Task: among 9 crystals of two elements, find one whose band gap is 4.416 eV, within 0.200 eV. The band gap comes from revPBE+D3(BJ) calculations in VASP, done one at a time. Relaxation of the structures was done earlier, using PBE.

The known mean atomic masses of the candidates are listed below.

| candidate | mean atomic mass (u) |
|---|---|
| SiO2 (Imma) | 20.0 |
| Al5Cu3 (Pm) | 40.7 |
| SnO2 (rutile) | 50.2 |
| AlP (zinc blende) | 29.0 |
| ZnCu (CsCl type) | 64.5 |
| LuH2 (fluorite) | 59.0 |
| Ge3Sn (R3m) | 84.1 |
| SnO2 (Pbcn) | 50.2 |
| CdTe (zinc blende) | 120.0 |

For crystals of two elements, earlier results show that the band gap is mostly smaller where the mean atomic mass is higher. This helps in choosing which candidate to try.

The search starts with Ge3Sn, which gives 0.000 eV. The result is below the target. A crystal with a lower mean atomic mass is next, SiO2 at 20.0 u, and it gives 5.512 eV. A straight line through the last two results reaches the target at a mean atomic mass near 32.7 u. Next is AlP, closest at 29.0 u, which gives 1.688 eV. Given the rule of the search and the results of three runs, the wanted mean atomic mass should be between 20.0 u and 29.0 u. No candidate that has not yet been tried has a value in that span, so the search ends without a match. The best result was 5.512 eV, for SiO2.